At what biaxial strain in its plane does MnBi2Te4 (single layer) have a band gap of 0.58 eV, within 0.01 eV? PBE runs in VASP are used to find out. The available settings are 0, +1, +2 and +3 %, and nothing in between can be run.

At 0 %, the first result is 0.76 eV. Already at an end of the range, the first run gave a value that is too high. That leaves settings on one side only. Next is +1 %, which gives 0.69 eV. A straight line through the last two runs reaches the target near +2.6 %. The nearest available setting is +3 %, which gives 0.55 eV. The target lies between the results at +1 % and +3 %. So +2 %, between them, comes next. It gives 0.62 eV. No setting hits the target. +2 % and +3 % are neighbours, and 0.58 eV lies between their results, but neither result is within the tolerance. Closest is +3 %, with 0.55 eV. A straight line between the two reaches 0.58 eV at about +2.6 %.